This search looked for a crystal among 9 crystals that contain lanthanum whose band gap came to 7.62 eV within 0.30 eV, calculating each candidate in turn with SCAN in VASP.

Values of the formation energy, taken from earlier calculations, were available for all candidates and are listed below.

\begin{tabular}{lrr}
\hline
candidate & structure & formation energy (eV/atom) \\
\hline
LaFeO3 & cubic perovskite & -2.7579 \\
LaScO3 & P3m1 & -3.7033 \\
La2MgAu2Sn & P3m1 & -0.9038 \\
BaLaTiAlO6 & F-43m & -3.5558 \\
LaYF6 & P2/m & -4.4339 \\
LaLuTa2O8 & P2 & -3.5436 \\
Li2LaIn & Heusler & -0.4387 \\
LaLuF6 & P2/m & -4.3952 \\
NaLaTa2O6 & Fm-3m & -3.0125 \\
\hline
\end{tabular}

For crystals that contain lanthanum, earlier results showed that the band gap was mostly smaller where the formation energy was higher. The search made use of this.

1. LaFeO3 was calculated first and gave 0.00 eV.
2. The result fell short of the target, and LaYF6, whose formation energy was -4.4339 eV/atom, was chosen for its lower formation energy. It gave 7.72 eV.

This was the crystal that had been looked for, and the search ended.